**Screening crystals of the Cu3Au type for a target minimum optical phonon frequency**

The target was a minimum optical phonon frequency of 207.5 cm⁻¹, within 3.0 cm⁻¹. The candidates were 11 crystals of the Cu3Au type. I calculated one at a time, with PBE in VASP 6.6.1. Here is the mean nearest-neighbour distance of each candidate from earlier calculations.

```
candidate  mean nearest-neighbour distance (Å)
InFe3                                     2.69
MnNi3                                     2.52
Pt3Sn                                     2.87
TiZn3                                     2.77
NbMo3                                     2.87
Nb3Ag                                     2.95
CrRh3                                     2.68
CdAu3                                     2.97
Al3In                                     3.01
HfAg3                                     3.00
VPd3                                      2.76
```

For crystals of the Cu3Au type, earlier results show a clear trend. A larger mean nearest-neighbour distance usually means a lower minimum optical phonon frequency. So I picked candidates with that in mind. I started with HfAg3, which gave 73.3 cm⁻¹. Too low. Next was MnNi3, with a smaller mean nearest-neighbour distance of 2.52 Å. The result was 207.7 cm⁻¹. This one fits, so I stopped here.